**How the minimum direct gap of MgCdSeS (P3m1) depends on strain along [11-20] under uniaxial stress: status of the search**

My target is a minimum direct gap of 1.57 eV for MgCdSeS (P3m1), with a tolerance of 0.01 eV. I vary the strain along [11-20] under uniaxial stress and calculate each setting with PBEsol+D3(BJ) in GPAW. All structures were relaxed beforehand with PBEsol, and I kept them fixed for the calculations reported here. Runs are possible only at 0, +1.2, +2.4 and +3.6 %, so the answer has to come from these settings.

My first calculation was at 0 %. The result is 1.61 eV. Since the first value, taken at one end of the available settings, was too high, the remaining candidates all lie on a single side. Next comes +1.2 %, and it gives 1.57 eV. This is within the tolerance, so I stopped the search after two runs.